Here the task is to tune the share of Al replaced by Ga until the density of AlAgO2 (R-3m) is 7.36 g/cm³, within 0.05 g/cm³. The runs are done with r2SCAN+D3(BJ) in the unnamed code. The settings you can choose from are 0, 33.3, 66.7 and 100 %, and nothing in between can be run.

The calculation at 33.3 % comes out at 6.72 g/cm³. The result is too low, but a single run cannot tell us which way to move. A second run at 0 % gives 6.37 g/cm³. A straight line through the last two runs reaches the target at about 94 %. The nearest available setting is 100 %, which gives 7.35 g/cm³. We are within the tolerance now, so the search stops here after three runs.